# Finding the share of Bi replaced by Sc that gives Bi2SeO2 (I4/mmm) the lattice parameter c we want

Which share of Bi replaced by Sc gives Bi2SeO2 (I4/mmm) a lattice parameter c of 11.6852 Å, to within 0.0500 Å? We find out by calculating with PBEsol in the unnamed plane-wave code. We can only run calculations at 0, 25, 50, 75 and 100 %, so those are the settings we have to work with.

The first run, at 0 %, gives 12.1568 Å. Starting at an end of the range, we get a value that is too high. That leaves one direction to search in. 25 % comes next and gives 11.9897 Å.

A straight line through the last two runs hits the target at about 71 %. The nearest setting we can use is 75 %, and it gives 11.5254 Å. A straight line through our last two results says about 58 %. We pick 50 %, the setting nearest to it, and get 11.7904 Å. Here the search runs out of settings. 11.6852 Å sits between what 50 % and 75 % give, and those two are neighbours, but each falls outside the tolerance. The best we have is 50 % at 11.7904 Å. A straight line between their results crosses 11.6852 Å near 60 %.